We look for a shear modulus of 21.3 GPa, within 3.0 GPa, among 13 crystals that contain aluminium. Each candidate gets its own SevenNet-0 calculation in SevenNet.

The formation energy of every candidate has been calculated before. These values appear in the table.

```json
[
  {"candidate": "Lu2YAlO6", "structure": "R-3", "formation energy (eV/atom)": -3.3800},
  {"candidate": "Zn2Al2O5", "structure": "P6_3/mmc", "formation energy (eV/atom)": -2.2621},
  {"candidate": "YScAl2O6", "structure": "P-3m1", "formation energy (eV/atom)": -3.2659},
  {"candidate": "AlBi3O6", "structure": "R3", "formation energy (eV/atom)": -1.5970},
  {"candidate": "TiAl3", "structure": "Cu3Au type", "formation energy (eV/atom)": -0.4703},
  {"candidate": "AlGaCu2O4", "structure": "P2/m", "formation energy (eV/atom)": -1.7288},
  {"candidate": "LaAl3Hg", "structure": "I4mm", "formation energy (eV/atom)": -0.4121},
  {"candidate": "La2LuAlO6", "structure": "C2/m", "formation energy (eV/atom)": -3.4262},
  {"candidate": "AlGaCdS4", "structure": "P2", "formation energy (eV/atom)": -0.8387},
  {"candidate": "Al3InSbAs3", "structure": "Ima2", "formation energy (eV/atom)": -0.3473},
  {"candidate": "Al2GaIn2P5", "structure": "R3m", "formation energy (eV/atom)": -0.4038},
  {"candidate": "Al7As6P", "structure": "R3m", "formation energy (eV/atom)": -0.5156},
  {"candidate": "YScAl2N4", "structure": "Fmmm", "formation energy (eV/atom)": -1.3515}
]
```

The choice is guided by earlier results. For crystals that contain aluminium, a higher formation energy mostly means a lower shear modulus. The search begins with Zn2Al2O5. The result is 54.0 GPa. This is too high. The next candidate should have a higher formation energy. AlGaCdS4, at -0.8387 eV/atom, gives 19.7 GPa. This crystal is the one we were looking for. The search ends after two runs.